Which of 9 films that contain magnesium has a surface energy of 0.30 J/m², within 0.01 J/m²? The surface energy is calculated with r2SCAN in GPAW, one candidate at a time.

Earlier calculations give the mean nearest-neighbour distance of each candidate:

```
candidate       crystal structure    film  mean nearest-neighbour distance (Å)
MgSnAs2(110)                I-42d  10.8 Å                                2.583
Mg2Ge(111)           antifluorite   7.4 Å                                2.723
MgTe(10-10)              wurtzite  15.8 Å                                2.756
MgCdHgTe3(010)               Imm2   6.9 Å                                2.777
MgC2(001)                  I4/mmm  14.1 Å                                1.567
LiMgAs(110)          half-Heusler   4.4 Å                                2.580
MgSe(11-20)              wurtzite   6.3 Å                                2.517
MgS(001)                rock salt  12.9 Å                                2.564
MgCdSeS(11-20)               P3m1   6.3 Å                                2.456
```

For films that contain magnesium, earlier results link mean nearest-neighbour distance and surface energy: where the mean nearest-neighbour distance is larger, the surface energy is mostly lower. This trend guides the choice. We start with MgC2(001) and obtain 1.07 J/m². Too high, so we move to a larger mean nearest-neighbour distance. For MgCdHgTe3(010), with 2.777 Å, the result is 0.29 J/m². This is the crystal sought. It was found after two runs.